A crystal of the required transverse speed of sound among crystals that contain cobalt

The target was a transverse speed of sound of 2.18 km/s, with a tolerance of 0.02 km/s, and the candidates were 11 crystals that contain cobalt. Each run used SevenNet-0 in SevenNet 0.13.0 and covered a single candidate.

Each candidate's mean nearest-neighbour distance had been calculated earlier. The values were as follows.

```
candidate,mean nearest-neighbour distance (Å)
Zn2Co3Ni3C2 (R-3m),2.03
NbCo2Pt (P4/mmm),2.66
MnFeCoPt (Pmmm),2.58
Ba2CoNiO5 (P4/mmm),2.08
MnFeCo3Ni3 (P-4m2),2.47
CoNiPt (P3m1),2.52
Co3W3Si2Ge (P-6),2.39
MnCoNiPd (Pmm2),2.48
Al2CoCu (P4/mmm),2.50
CoCu2S4 (Imma),2.26
Fe2Co3Ni2Pt7 (P4mm),2.63
```

For crystals that contain cobalt, earlier results indicated that a larger mean nearest-neighbour distance mostly went with a lower transverse speed of sound. We used this to choose among the candidates.

The search started with CoCu2S4. Its transverse speed of sound was 2.30 km/s.

The last value exceeded the target, so Co3W3Si2Ge, with its larger mean nearest-neighbour distance of 2.39 Å, was calculated next, giving 2.18 km/s.

The result was within the tolerance of the target, which identified this crystal as the one sought.